**Search of crystals of space group I4/mmm that contain sulfur for a set value of density**

Calculations with PBE in VASP 6.6.1 are used to find, among 13 crystals of space group I4/mmm that contain sulfur, one whose density is 6.3 g/cm³ within 0.2 g/cm³. Candidates are taken one at a time. Each candidate is listed below together with its mean atomic mass, which is already known.

| candidate | mean atomic mass (u) |
|---|---|
| Cd5Te4S | 110.45 |
| Al2AgS4 | 41.44 |
| Nb2S5 | 49.44 |
| Hg5Te4S | 154.54 |
| ZnPb2S3 | 95.99 |
| Sc2TiS4Cl2 | 37.44 |
| Ge5Te4S | 90.56 |
| Ba2Hf2SO5 | 74.37 |
| Ta2S5 | 74.60 |
| V2S5 | 37.45 |
| Mg2Sn2PbS5 | 65.35 |
| Mg4Te2SeS | 57.93 |
| TlNi2S2 | 77.18 |

Earlier results for crystals of space group I4/mmm that contain sulfur show that those with a higher mean atomic mass mostly have a higher density. This trend, which holds for crystals of space group I4/mmm that contain sulfur, guides the choice of candidates.

The search starts with Ge5Te4S, which gives 5.8 g/cm³. The result is below the target, which points to a crystal with a higher mean atomic mass. Cd5Te4S, whose mean atomic mass is 110.45 u, gives 6.7 g/cm³. The last two results, taken on a straight line, point to a mean atomic mass of about 101.61 u. Of those still untried, ZnPb2S3 (95.99 u) lies closest, and it gives 6.4 g/cm³. The crystal sought has therefore been found, after three runs.